# Tuning the band gap of Si3N4 (Fd-3m) through the share of Si replaced by Ge

Using TPSS in VASP, we determine the share of Si replaced by Ge at which Si3N4 (Fd-3m) attains a band gap of 1.92 eV, to within 0.08 eV. A relaxation with PBE provides the crystal structures used here. We compute this quantity only at 0, 16.7, 66.7, 83.3 and 100 %.

The search begins at 0 %, which yields 3.42 eV. The search starts at one end of the range, where the value turns out too high. The remaining settings all lie on one side, and the run with 16.7 % returns 2.46 eV. The last step goes the right way but not far enough, so we continue to 66.7 %, which gives 2.39 eV. Since the step points in the right direction but is too small, the next run is at 83.3 %. It yields 2.16 eV. This moves toward the target without reaching it. A further step to 100 % gives 1.89 eV. This result lies within the tolerance, and the search ends. Between the runs, an interpolation gives exactly 1.92 eV at roughly 98.1 %.